The target is a minimum optical phonon frequency of 145 cm⁻¹ for LiHgP (half-Heusler). A deviation of up to 2 cm⁻¹ is acceptable. We change the biaxial strain in the (111) plane and calculate with PET-MAD-S 1.6+D3(BJ) in UPET. Only the following settings can be chosen for a run: 0, +1, +2 and +3 %.

Our starting point is +2 %. There the calculation gives 134 cm⁻¹. The value falls short of the target. To learn which way to go, we need another point. At +3 % we obtain 123 cm⁻¹. From the last two runs, a linear estimate gives about +1.0 %. The nearest available setting is +1 %. It yields 144 cm⁻¹. We have hit the target within the tolerance. The search is over.